## Which of the crystals of three elements has the wanted density

Find which of 16 crystals of three elements has a density within 0.3 g/cm³ of 10.6 g/cm³. Each candidate is calculated in turn, using PBEsol in VASP 6.6.1.

For every candidate the mean atomic mass is known in advance:

| candidate | structure | mean atomic mass (u) |
|---|---|---|
| AuPtGe8 | C222 | 97 |
| RbAl6Au4 | P-6m2 | 94 |
| GaInP2 | Cm | 62 |
| CuAg7O4 | R-3m | 74 |
| Mg5CdO6 | C2/m | 27 |
| Pb4Bi2O | I4/mmm | 180 |
| Co2NiS4 | spinel | 44 |
| Zn3Cd2O5 | I-4m2 | 50 |
| LaN3O9 | C222_1 | 25 |
| AlInO3 | cubic perovskite | 38 |
| CoCuAg | P3m1 | 77 |
| Zn2SeS | P2 | 60 |
| AlH2F | P4/mmm | 12 |
| ScAuGe | P4/nmm | 105 |
| CaPb3Te4 | Pm-3m | 147 |
| NbV3O8 | Cmmm | 31 |

For crystals of three elements, earlier results show the density is mostly higher where the mean atomic mass is higher. That points the way.

The calculation for Co2NiS4, taken first, gives 5.2 g/cm³. Too low. We therefore take CaPb3Te4, whose mean atomic mass is higher (147 u), and obtain 7.4 g/cm³. The value is too low. Moving to a higher mean atomic mass, Pb4Bi2O (180 u) gives 10.5 g/cm³. The result agrees with the target of 10.6 g/cm³ within the tolerance, so this is the crystal sought.